I want to find the share of N replaced by Cl at which GaN (wurtzite) has a lattice parameter c of 5.82 Å, within 0.20 Å. For this, I run SevenNet-l3i5 calculations in SevenNet. The protocol allows runs at 0, 5.56, 12.5 and 25 % and at no other settings.

The first run, at 5.56 %, gives 5.35 Å.

The result falls short of the target. To see which way to move, I make a second run at 12.5 %, which gives 5.49 Å.

The linear estimate from the last two runs is about 28.9 %. The closest setting is 25 %. It gives 6.30 Å.

No available setting meets the tolerance. The target of 5.82 Å lies between the results for 12.5 % and 25 %, which are neighbouring settings, but neither result is close enough. The closer of the two is 12.5 %, at 5.49 Å. A straight line between the two results reaches 5.82 Å at about 17.6 %.

I list the complete sequence of runs below, in the order in which I performed them.

```
share replaced (%)  c (Å)
5.56                 5.35
12.5                 5.49
25                   6.30
```